Which of the sheets that contain tin has the wanted electron affinity

Among 12 sheets that contain tin, I looked for one with an electron affinity of 5.205 eV to within 0.100 eV, running PBE in GPAW on one candidate after the other. Before these calculations, the structures had been relaxed with PBEsol. The band gap of each candidate is already known from earlier calculations:

```
candidate     band gap (eV)
ZrPtSn2Se4S4            0.6
SnSO4                   4.4
SnSe2                   0.8
SnPbO2                  2.5
GeSn3O4                 2.4
ZrPtSn2S8               1.1
HfSn3S8                 1.0
ZrSn2Se6                0.4
Hf2SnO6                 3.4
Hf2SnS6                 1.0
HfSn3Se2S6              0.6
HfSn3Se3S5              0.4
```

Earlier results for sheets that contain tin show that those with a larger band gap mostly have a smaller electron affinity. That guides the choice of the next candidate.

I started with ZrSn2Se6 and got an electron affinity of 5.497 eV. To bring the value down, the next candidate has a larger band gap: SnSe2 (0.8 eV). The result is 5.148 eV. The value is acceptably close to 5.205 eV, which makes this crystal the answer.